I search for the biaxial strain in the (111) plane that gives GeFe2O4 (spinel) a volume per atom of 10.409 Å³ (tolerance 0.010 Å³), calculating with r2SCAN in VASP. Runs are possible at -3, -2, -1 and 0 % only, so I have to work with those points.

Starting point: 0 %, giving 10.532 Å³.

The value so far is too high. Since stretching a crystal usually gives it more volume, I moved to -1 %, which gives 10.477 Å³.

A straight line through the last two runs reaches the target at about -2.2 %. The nearest available setting is -2 %, which gives 10.408 Å³.

Close enough to 10.409 Å³. I stop the search after three runs.